For GaS (single layer), the biaxial strain in its plane is sought at which the minimum direct gap equals 2.403 eV within 0.040 eV. All runs use RPBE in GPAW. Runs exist for -1.2, 0, +1.2 and +2.4 % only.

The search begins at 0 %, with a result of 2.146 eV. Since one run cannot show the direction, a second is made at +1.2 % after this low value. It returns 1.882 eV. On a straight line through the previous two results the target falls at about -1.2 %. Running at -1.2 %, the nearest setting, gives 2.428 eV. That result meets the target of 2.403 eV within the tolerance, so no further runs are needed.